The shear strain between [001] and [110] at which the mean nearest-neighbour distance of ZnTe (zinc blende) reaches 2.593 Å within 0.001 Å is sought. It is determined by LDA calculations with VASP 6.6.1. Runs are restricted to 0, +2.25, +4.5 and +6.75 %, and no other settings can be used.

Starting at 0 %, the result is 2.601 Å. With the end of the range already tried and found too high, the remaining settings all lay on one side. Of these, +4.5 % was chosen next. It gave 2.586 Å. Linear estimation from the last two runs gives about +2.4 %. The run is made at +2.25 %, the closest available, with the result 2.593 Å. This is within the tolerance, and the search ends.